Search for a target band gap among crystals that contain fluorine

Out of 14 crystals that contain fluorine, I wanted one whose band gap came to 7.7 eV within 0.3 eV. I ran PBEsol calculations in ABINIT, one candidate after another.

For each candidate, the volume per atom from earlier calculations is shown in the table.

| candidate | structure | volume per atom (Å³) |
|---|---|---|
| Cs2BrF | P4/mmm | 38.946 |
| Rb2AlAuF6 | Fm-3m | 15.697 |
| TlSnF3 | cubic perovskite | 19.903 |
| Cs2TeBrF6 | Fm-3m | 24.640 |
| CsHgF3 | cubic perovskite | 19.224 |
| K2PbClF6 | Fm-3m | 21.163 |
| LiMgF3 | cubic perovskite | 11.630 |
| CaF2 | fluorite | 13.267 |
| Ag5Br4F | I4/mmm | 22.612 |
| Ba2IBrF2 | P4mm | 26.791 |
| KNaF2 | R-3m | 15.523 |
| K2HgF4 | I4/mmm | 19.411 |
| Na5Li3F8 | I4/mmm | 10.942 |
| LiF | wurtzite | 9.951 |

I relied on a trend seen in earlier results for crystals that contain fluorine: a larger volume per atom mostly came with a smaller band gap.

First I calculated CaF2. Its band gap was 7.2 eV.

Since the value was too low, I went for LiMgF3, with a smaller volume per atom of 11.630 Å³. It came out at 5.9 eV.

The step to LiMgF3 led away from the target, against expectation, so the volume per atom did not tell the whole story. The search continued. Since the value was too low, I went for LiF, with a smaller volume per atom of 9.951 Å³. It came out at 7.6 eV.

Since that was close enough to 7.7 eV, this crystal was the one sought.